To find the biaxial strain in the (001) plane at which Mg2Zn2TeSe3 (Fmm2) has an in-plane stress of -0.603 GPa (within 0.080 GPa), I did a series of SevenNet-0 runs with SevenNet. I should mention that I'm limited to -1.5, -0.75, +0.75 and +1.5 %, and runs at any other setting aren't possible.

At -0.75 %, the starting point, the result was -0.379 GPa. So far the value had come out too high. As more stretching needs more tensile stress, the sensible next step was -1.5 %, and that run gave -0.779 GPa. None of the available settings gets within the tolerance. The target of -0.603 GPa sits between the results for -1.5 % and -0.75 %, adjacent settings, and the better of them is -1.5 % with -0.779 GPa. A linear interpolation suggests the target would be reached at about -1.17 %.